WMo2 (C2/m): determination of the share of Mo replaced by Pb that yields a specified lattice parameter a

This section determines the share of Mo replaced by Pb required for WMo2 (C2/m) to reach a lattice parameter a of 9.449 Å within 0.004 Å. All runs were performed in the unnamed code at the PBEsol level. Of all conceivable settings, runs are possible only at 0, 4.17, 6.25 and 25 %.

The search was started at 0 %, where a value of 9.414 Å was obtained. The first run was made at the extreme end of the available settings, and its result was too low. Only settings on one side therefore remain, and 6.25 % was taken next. It gave 9.448 Å. With this result inside the tolerance, the search was concluded after two runs.